I searched for the biaxial strain in the (0001) plane that gave Cd2SeS (R-3m) a density of 6.238 g/cm³ within 0.010 g/cm³, calculating each setting with PBE in Quantum ESPRESSO. Only the settings -1.6, -0.8, 0, +0.8 and +1.6 % were available for runs, so I could not check anything in between.

At −1.6 %, the first result was 6.383 g/cm³.

The result so far was too high, and stretching a crystal usually lowers its density. That pointed to −0.8 % as the next setting, which gave 6.325 g/cm³.

Still not far enough, though the direction was right, so I continued to 0 %. That gave 6.270 g/cm³.

From a linear estimate based on the last two runs, the target lay at about +0.47 %. I used +0.8 %, the nearest setting available, and got 6.213 g/cm³.

I stopped once it was clear that no setting would work. 0 % and +0.8 % are neighbours, and their results enclosed 6.238 g/cm³, but neither came within the tolerance. A straight line through the two results crosses the target at about +0.45 %. The closest actual result was 6.213 g/cm³, for +0.8 %.

All runs mentioned so far are collected below in the order they were carried out.

```
strain (%),density (g/cm³)
-1.6,6.383
-0.8,6.325
0,6.270
0.8,6.213
```